### MgAl2SnO6 (P-3m1): finding the biaxial strain in the (0001) plane that gives a chosen mean nearest-neighbour distance

Using MACE-MPA-0+D3(BJ) in MACE, I searched for the biaxial strain in the (0001) plane that brings the mean nearest-neighbour distance of MgAl2SnO6 (P-3m1) to 1.8752 Å, within 0.0010 Å. The settings are limited to -3, -2, -1 and 0 %, so any run has to use one of them.

I started at 0 %, which gave 1.8912 Å. The current value is too high. Stretching a crystal usually moves its atoms apart, so I chose -2 % as the next setting. It gave 1.8778 Å.

The value moved the right way, not far enough. At -3 %, further on, I got 1.8716 Å. This search ended without a match. -3 % and -2 % are next to each other among the available settings, and their results enclose 1.8752 Å, yet both fall outside the tolerance. I record -2 % as the closest, with 1.8778 Å. Interpolating linearly between them puts the target at about -2.4 %.